Target: a maximum zone-centre phonon frequency without LO shift of 313 cm⁻¹, within 4 cm⁻¹, among 10 crystals of space group P3m1 that contain sulfur. Each candidate is calculated separately with PBEsol in VASP 6.6.1.

The mean nearest-neighbour distance of each candidate, known from earlier calculations, is listed below.

| candidate | mean nearest-neighbour distance (Å) |
|---|---|
| Hg3TeS2 | 2.586 |
| NaYSO | 2.265 |
| CdHg3S4 | 2.542 |
| Sn2SeS | 2.761 |
| GeSnSeS | 2.648 |
| Zn6CdHgS8 | 2.351 |
| Cd4TeSeS2 | 2.576 |
| Hg4TeSeS2 | 2.598 |
| Zn4TeSeS2 | 2.386 |
| CaZn2Cd3S6 | 2.436 |

The selection uses a trend seen in earlier results for crystals of space group P3m1 that contain sulfur: a larger mean nearest-neighbour distance mostly comes with a lower maximum zone-centre phonon frequency without LO shift. First, Cd4TeSeS2 is calculated, giving 285 cm⁻¹. Too low. Moving to a smaller mean nearest-neighbour distance, CdHg3S4 (2.542 Å) is calculated next and gives 288 cm⁻¹. The result is too low. CaZn2Cd3S6, with a smaller mean nearest-neighbour distance of 2.436 Å, follows and gives 362 cm⁻¹. The closest result was that of CdHg3S4, 288 cm⁻¹. By the computed values and the search rule, the wanted mean nearest-neighbour distance lies between 2.436 Å and 2.542 Å. The list of untried candidates contains none in this range, and the search ends here without a match.